The task is to determine the share of Sn replaced by Ga that brings the lattice parameter b of SnS (Pnma) to 3.9650 Å ± 0.0060 Å, by calculations with rev-vdW-DF2 in VASP. The accessible settings are limited to 0, 6.25, 12.5 and 25 %.

At 0 %, the starting point, the result is 4.0260 Å. A value too high at the extreme setting leaves settings on one side only. Of these, 6.25 % comes next. Its result is 3.9803 Å. The last step went the right way but not far enough. The next run, at 12.5 %, gives 3.9653 Å. With the target at 3.9650 Å, the result falls within the tolerance. The search therefore stops.

The table gives every run in order of execution.

| share replaced (%) | b (Å) |
|---|---|
| 0 | 4.0260 |
| 6.25 | 3.9803 |
| 12.5 | 3.9653 |